**Selection of a crystal from films that contain tin by its electron affinity**

Among 14 films that contain tin, a crystal with an electron affinity of 4.174 eV, within 0.100 eV, is sought. Calculations with PBEsol in VASP 6.6.1 are carried out for one candidate after another. For each candidate, the mean nearest-neighbour distance had already been calculated. These values are collected in the table below.

| candidate | crystal structure | film | mean nearest-neighbour distance (Å) |
|---|---|---|---|
| Mg2Sn(111) | antifluorite | 7.8 Å | 2.86 |
| ZnSnBi2(11-20) | R3m | 4.6 Å | 2.75 |
| Ca2SnO4(010) | Pbam | 14.5 Å | 2.14 |
| SnSiO4(010) | Pc | 16.0 Å | 1.68 |
| Mg6SiSn2(001) | Immm | 14.0 Å | 2.78 |
| CdSnP2(11-20) | R3m | 8.3 Å | 2.48 |
| PbSnS2(100) | C2/m | 8.2 Å | 2.65 |
| RbSn3(0001) | P6_3/mmc | 10.7 Å | 3.21 |
| Sn3Te2Se(10-10) | P-3m1 | 15.1 Å | 2.94 |
| ZnSnP2(110) | I-42d | 7.9 Å | 2.38 |
| SnPb2Te2Se(100) | Imm2 | 4.4 Å | 2.86 |
| SnO2(001) | Pbcn | 13.1 Å | 2.03 |
| Ag3SnP7(010) | P2_1/m | 16.5 Å | 2.28 |
| SnPb4Se5(110) | I4/mmm | 6.1 Å | 2.80 |

A trend known from earlier results for films that contain tin was used: a larger mean nearest-neighbour distance mostly goes with a smaller electron affinity. The search begins with SnO2(001), which gives 6.754 eV. A crystal with a larger mean nearest-neighbour distance is required, as the last value is too high. Sn3Te2Se(10-10), whose mean nearest-neighbour distance is 2.94 Å, yields 4.169 eV. The target 4.174 eV is thereby met, so this crystal was taken as the one looked for.